# Picking a crystal by transverse speed of sound among crystals that contain lutetium

Among 10 crystals that contain lutetium, I looked for one with a transverse speed of sound of 1.9 km/s, give or take 0.1 km/s. Each candidate was calculated separately with SevenNet-l3i5 in SevenNet. These are the candidates, along with their mean atomic mass, which is already known:

| candidate | mean atomic mass (u) |
|---|---|
| LuRe2SiC (Cmcm) | 117.50 |
| LuGa2InO6 (Cm) | 52.52 |
| LuAlIn2O6 (R3) | 52.76 |
| LuScTi2O7 (C2/c) | 38.88 |
| CsLuSeS (P2_1/m) | 104.73 |
| LuAlGa2O6 (Cm) | 43.74 |
| LaLu2YO6 (Pm) | 67.38 |
| LuTa2InO8 (P2) | 64.97 |
| LuAl4In3O12 (R3) | 40.97 |
| LuYSiGeO7 (P1) | 43.33 |

Looking at earlier results for crystals that contain lutetium, those with a higher mean atomic mass tend to have a lower transverse speed of sound. I used that to pick candidates.

Starting with LuAlGa2O6, the calculated transverse speed of sound is 3.2 km/s. That's too high, so next is a crystal with a higher mean atomic mass: CsLuSeS, at 104.73 u. It gives 2.0 km/s. This crystal fits 1.9 km/s, which means the search is over after two runs.